### A crystal with a prescribed density from among crystals that contain germanium

Among 10 crystals that contain germanium, I looked for one with a density of 4.7 g/cm³ within 0.2 g/cm³, calculating the density with r2SCAN in the unnamed plane-wave code for one candidate at a time.

The mean atomic mass of each candidate is already known and is listed in the table below.

| candidate | structure | mean atomic mass (u) |
|---|---|---|
| SiGeSnO6 | P1 | 35.05 |
| Ni2PdPtGe4 | Pm | 88.68 |
| Si3Ge4Sn | Fmm2 | 61.69 |
| CoGe | C2/m | 65.78 |
| Ta3WSi4Ge4 | Cm | 94.13 |
| GeSiC2 | P3m1 | 31.18 |
| Si2Ge3Sn | Cc | 65.46 |
| Si3Ge6SnPb2 | P31m | 87.76 |
| Si5Ge3 | R3m | 44.79 |
| NiPt3Si4Ge4 | P4/mmm | 87.23 |

The choice of candidates was guided by earlier results for crystals that contain germanium, in which a higher mean atomic mass was mostly accompanied by a higher density.

1. I began with CoGe and found a density of 8.4 g/cm³.
2. That is too high. Moving to a lower mean atomic mass, I calculated SiGeSnO6, whose mean atomic mass is 35.05 u, and found 4.1 g/cm³.
3. A straight line through the last two results puts the target at a mean atomic mass of about 39.34 u. Of the remaining candidates, Si5Ge3 comes closest, at 44.79 u, and it gave 3.5 g/cm³.
4. With Si5Ge3, the value went the wrong way, despite the rule of thumb. I conclude that the mean atomic mass is not all that counts, and I continued with the remaining candidates. Since the result is below the target, the next candidate was Si3Ge4Sn, with a higher mean atomic mass of 61.69 u. This gave 4.4 g/cm³.
5. Drawing a straight line through the two most recent points, I expect the target at a mean atomic mass of roughly 67.32 u. I therefore calculated Si2Ge3Sn, whose mean atomic mass of 65.46 u is the closest left, and obtained 4.6 g/cm³.

The crystal thus meets the criterion, and the search was complete after five runs.